## Picking a crystal by its mean nearest-neighbour distance from crystals of three elements

Which of 10 crystals of three elements has a mean nearest-neighbour distance of 2.475 Å, within 0.040 Å? We calculate the mean nearest-neighbour distance for one candidate at a time, with r2SCAN+rVV10 in VASP. We already have the mean atomic mass for all of them, as listed below.

| candidate | mean atomic mass (u) |
|---|---|
| Sc5BN6 (R32) | 26.6 |
| MgCdTe2 (I-42d) | 98.0 |
| ZrZnNi4 (F-43m) | 65.2 |
| CdCuO2 (P4/nmm) | 52.0 |
| InBN2 (C2/m) | 38.4 |
| Ge5Se3S2 (C2/m) | 66.4 |
| Mo2SeS3 (P2_1/m) | 61.2 |
| Ga2TeSe (R3m) | 86.5 |
| PbZrO3 (cubic perovskite) | 69.3 |
| BaHCl (P4/nmm) | 57.9 |

In earlier results for crystals of three elements, the mean nearest-neighbour distance mostly rises with the mean atomic mass, so a higher mean atomic mass points to a larger mean nearest-neighbour distance. This guides our choice.

We start with Ge5Se3S2. Its mean nearest-neighbour distance comes out as 2.719 Å.

This lies above the target. A crystal with a lower mean atomic mass comes next, namely CdCuO2 (52.0 u), and the result is 2.050 Å.

The last two results give a linear estimate of about 61.1 u for the mean atomic mass. Of the remaining crystals, Mo2SeS3, at 61.2 u, is nearest, and it gives 2.422 Å.

From the last two results, a linear estimate gives a mean atomic mass of about 62.5 u. We take ZrZnNi4, the nearest remaining crystal at 65.2 u, and get 2.491 Å.

That matches 2.475 Å closely enough, and we have found our crystal.